Task: search 11 crystals of space group C2/c for an effective hole mass of 0.6 mₑ within 0.1 mₑ, running r2SCAN in the unnamed plane-wave code for one candidate at a time. Start from band gap, known for each candidate from earlier calculations.

```
candidate,band gap (eV)
Sr3Si2Sb4,0.8
Sr3Si2As4,1.2
AuSbTe,0.5
ScAlGaN3,2.4
Nb2S5,0.6
Nb2O5,3.1
Ta2S5,0.6
ScAlO3,4.5
VAg3O4,1.2
YScGaN3,1.4
Mg3Al2N4,3.5
```

For crystals of space group C2/c, earlier results show that those with a larger band gap mostly have a larger effective hole mass, so the choice follows band gap.

The first candidate is Nb2O5, with an effective hole mass of 3.8 mₑ.

Too high, so the next pick has a smaller band gap: AuSbTe, 0.5 eV, giving 0.2 mₑ.

The last two results, on a straight line, meet the target at a band gap of about 0.8 eV. Nearest among those left: Sr3Si2Sb4, 0.8 eV, giving 0.3 mₑ.

A linear estimate places the target at about 1.7 eV in band gap. Of the remaining crystals, YScGaN3 (1.4 eV) is nearest. Result: 0.3 mₑ.

The result is below the target, so we move to a larger band gap and take ScAlGaN3, at 2.4 eV. Result: 0.5 mₑ.

This is the crystal sought, found after five runs.